For Hg4Te3Se (P-43m), which strain along [111] under uniaxial stress gives a mean nearest-neighbour distance of 2.7549 Å within 0.0020 Å? Calculations with PBE+D3 in SIESTA answer this. Results can be obtained only for -3.6, -2.4, -1.2 and 0 %.

We begin at -1.2 % and get 2.7498 Å.

The last result was too low. The next step follows because stretching a crystal usually moves its atoms apart. It is 0 %, which gives 2.7555 Å.

The result is close enough to 2.7549 Å. The search ends here, after two runs.

An exact 2.7549 Å would fall near -0.13 %, interpolated between runs.